Finding which of the 10 crystals that contain manganese has a volume per atom of 14.5 Å³, within 0.4 Å³, meant calculating the candidates one after the other, which I did with r2SCAN in VASP 6.6.1.

The mean atomic mass was known beforehand for all candidates, and I have listed it in the table below.

```
candidate	structure	mean atomic mass (u)
VMnCuO4	Cmcm	33
MnFePd6	P4/mmm	94
Mn3Fe3SbP2	P-6	57
MnAlCo2	P4_2/mmc	50
V2MnGaCo4	I4mm	58
V5MnGa2Co8	Amm2	58
Mn3Fe3Sb2P	P-6	67
MnCr3GaSn	P4mm	67
CsMnBi	P4/nmm	132
SrMnAgAs2	I-4m2	80
```

For crystals that contain manganese, earlier results show the mean atomic mass and volume per atom mostly rise together: where the mean atomic mass is higher, the volume per atom is mostly larger as well. That guided the choice.

I started with V5MnGa2Co8, whose volume per atom came out at 11.8 Å³. This was too low, which called for a higher mean atomic mass. I chose Mn3Fe3Sb2P at 67 u, and the result was 14.6 Å³. This is therefore the crystal the search was meant to find, reached after two runs.